Finding the pressure that gives GaAgRe2 (P4/mmm) the wanted Fermi velocity

The task is to determine the pressure that brings the Fermi velocity of GaAgRe2 (P4/mmm) to 4.62 ×10⁵ m/s ± 0.01 ×10⁵ m/s, by calculations with PBEsol in Quantum ESPRESSO. Calculations are available only at 0, 2, 4 and 8 GPa.

At 4 GPa, the starting point, the result is 4.55 ×10⁵ m/s. The value is below the target, but the direction of change is not yet known. At 2 GPa, a second run gives 4.51 ×10⁵ m/s. By a linear estimate from the two most recent runs, the target lies at about 7.5 GPa. At 8 GPa, the nearest available setting, the result is 4.62 ×10⁵ m/s. The search ends here, after three runs. The result is within the tolerance.

All runs are collected in the following table, in chronological order.

```
pressure (GPa)  mean Fermi velocity (×10⁵ m/s)
4                                         4.55
2                                         4.51
8                                         4.62
```